**Target mean nearest-neighbour distance among crystals of four elements**

We look among 13 crystals of four elements for a mean nearest-neighbour distance of 2.842 Å within 0.040 Å, calculating one candidate after another with r2SCAN in VASP. Candidates with their known mean atomic mass:

```
candidate    structure  mean atomic mass (u)
Mg2HgC3N6         C2/m                  30.8
TaNbVN3             Pm                  61.1
Cs2ScAuI6       P4/mmm                 126.9
Ti2Al9NiPt3         R3                  65.5
AlGaIn2Sb4         R3m                 101.7
Si2GeSnO8         Pmmm                  31.3
MgCdGe2O4         P4mm                  43.2
Ba3Ti2SnO9        Cmmm                  51.4
MgAl2GeC          P3m1                  32.6
LaLuRu6Si4      P6/mmm                  86.1
Ca2TaBiO6        Fm-3m                  56.6
Ba2YTaO6         Fm-3m                  64.1
KNaAl2Te4         I422                  78.3
```

Among crystals of four elements, a higher mean atomic mass has mostly gone with a larger mean nearest-neighbour distance in earlier results, and the choice follows this.

First: Ti2Al9NiPt3, giving 2.532 Å. Below the target, so a higher mean atomic mass is needed: KNaAl2Te4, at 78.3 u, gives 2.851 Å. The result meets 2.842 Å within the tolerance, and this crystal is the one looked for.